This search asks which of 11 crystals of space group Pmn2_1 has a minimum optical phonon frequency of 33.4 cm⁻¹ to within 4.0 cm⁻¹. Candidates are calculated one by one with PET-OMat-S, using UPET.

From earlier calculations, the candidates have the following bulk moduli.

| candidate | bulk modulus (GPa) |
|---|---|
| NiRuSi2 | 190.20 |
| CaPbH4 | 36.42 |
| MnFeP2 | 177.36 |
| GaNi2As | 129.29 |
| Ti2CoNiSi2 | 169.41 |
| PdIrSiGe | 167.51 |
| ZrTaSiGe | 101.66 |
| AlNiPtAs | 131.15 |
| Ti2CoNiGe2 | 155.40 |
| ScTaRu2Si2 | 192.92 |
| ZrTiPt2Si2 | 184.03 |

Among crystals of space group Pmn2_1, a higher bulk modulus has in earlier results mostly gone with a higher minimum optical phonon frequency, and we use this to pick the next candidate.

1. The first candidate is GaNi2As, and its minimum optical phonon frequency comes out as 96.3 cm⁻¹.
2. Too high, so we pick a lower bulk modulus. For CaPbH4, with 36.42 GPa, we get 26.1 cm⁻¹.
3. Too low, so we pick a higher bulk modulus. For ZrTaSiGe, with 101.66 GPa, we get 58.7 cm⁻¹.

We did not find the crystal we were looking for. The results and the guiding rule narrow the bulk modulus down to the range from 36.42 GPa to 101.66 GPa, yet no untried candidate on our list sits inside it. Of everything computed, CaPbH4's value of 26.1 cm⁻¹ came closest.